I tried to identify which of 15 crystals of space group Fm-3m has a Debye temperature matching 404.72 K within 10.00 K. For this I ran MACE-MPA-0 calculations in MACE, one candidate at a time. The table below lists the mean atomic mass of each candidate, which was already known.

| candidate | mean atomic mass (u) |
|---|---|
| SrMgTi2O6 | 30.4 |
| Ti6AlSnC2 | 45.7 |
| Cs2NaMoF6 | 49.9 |
| Ba2TaAsO6 | 62.7 |
| Ba2HfTiO6 | 59.7 |
| Ba2HfPbO6 | 75.6 |
| Co21Pt2B6 | 58.4 |
| Ba2YNbO6 | 55.2 |
| FeRuPb2O6 | 66.7 |
| Ca2AlRuO6 | 30.4 |
| Sr2ZnTeO6 | 46.4 |
| Ba2AlOsS6 | 68.4 |
| BaSrTi2O6 | 41.7 |
| Ca6SiCO2 | 31.3 |
| Ba2NbBiO6 | 67.3 |

For crystals of space group Fm-3m, earlier results suggest that the Debye temperature is mostly lower when the mean atomic mass is higher. I used this rule to pick candidates. I began the search with Ba2YNbO6 and obtained 452.84 K. Because the result was too high, I looked for a higher mean atomic mass and chose Ba2TaAsO6 at 62.7 u. I got 398.09 K. I took this crystal as the answer, having made two runs.